Mean nearest-neighbour distance of crystals of space group Pmn2_1 that contain silicon: search for a set value

We seek, among 12 crystals of space group Pmn2_1 that contain silicon, one whose mean nearest-neighbour distance is 2.4773 Å within 0.0300 Å, calculating the mean nearest-neighbour distance of one candidate at a time with PET-MAD-S 1.6 in UPET 0.3.1. Candidates and their known mean atomic mass:

```
candidate   mean atomic mass (u)
SnSiO4                     35.13
TaIrSi2                   107.33
Sr2Ca2SiGe                 59.35
LaNbSi2                    72.00
YNbSi2                     59.50
NiPtSi2                    77.49
BeSiN2                     16.28
Si3Sn                      50.74
ScVSi2                     38.02
ScNbSi2                    48.51
SiGeO4                     27.45
NiRuSiSn                   76.64
```

Earlier results for crystals of space group Pmn2_1 that contain silicon show that those with a higher mean atomic mass mostly have a larger mean nearest-neighbour distance. This guides the choice among the candidates.

Starting with SiGeO4, the mean nearest-neighbour distance comes out as 1.8092 Å. Too low, so a crystal with a higher mean atomic mass is next: LaNbSi2, with mean atomic mass 72.00 u. It gives 2.6399 Å. Estimate (straight line, last two results): mean atomic mass of 63.28 u. Remaining candidate closest to it: YNbSi2, 59.50 u. Result: 2.5774 Å. Linear estimate from the last two results: mean atomic mass about 39.48 u. Closest remaining candidate: ScVSi2, at 38.02 u. Result: 2.4760 Å. The target is 2.4773 Å, and this crystal meets it. Total: four runs.